The question is which of 13 films with (11-20) faces has an electron affinity of 4.2 eV, within 0.1 eV. We calculate the electron affinity one candidate at a time with PBE+D3(BJ) in VASP. Before these calculations, the structures were relaxed with a different method, PBE.

Earlier calculations give the following band gap for each candidate.

| candidate | crystal structure | film | band gap (eV) |
|---|---|---|---|
| ZnHgSe2(11-20) | R3m | 8.5 Å | 1.03 |
| MgZn2O3(11-20) | P3m1 | 8.2 Å | 1.65 |
| Ga2InBiAs2(11-20) | P3m1 | 8.6 Å | 0.53 |
| MgCdSe2(11-20) | P3m1 | 8.6 Å | 2.06 |
| GaAlAs2(11-20) | R3m | 4.1 Å | 1.74 |
| Cs2GaAgCl6(11-20) | P-3m1 | 14.8 Å | 2.29 |
| SrCaTeS(11-20) | R3m | 8.8 Å | 2.03 |
| MgZnO2(11-20) | R-3m | 4.6 Å | 0.22 |
| AlInSbP(11-20) | P3m1 | 8.5 Å | 0.94 |
| CdZnS2(11-20) | R3m | 4.0 Å | 2.40 |
| Al8SiGeC4(11-20) | – | 7 Å, Ge at the surface | 0.27 |
| In2AsP(11-20) | P3m1 | 10.7 Å | 0.96 |
| Si3C(11-20) | P3m1 | 6.8 Å | 0.19 |

The choice is guided by earlier results for films with (11-20) faces, where a larger band gap usually came with a smaller electron affinity. Starting with Ga2InBiAs2(11-20), we get an electron affinity of 4.0 eV. Below target, so on to MgZnO2(11-20), where the band gap is smaller (0.22 eV). It gives 4.1 eV. This crystal fits the requirement, which wraps up the search after two runs.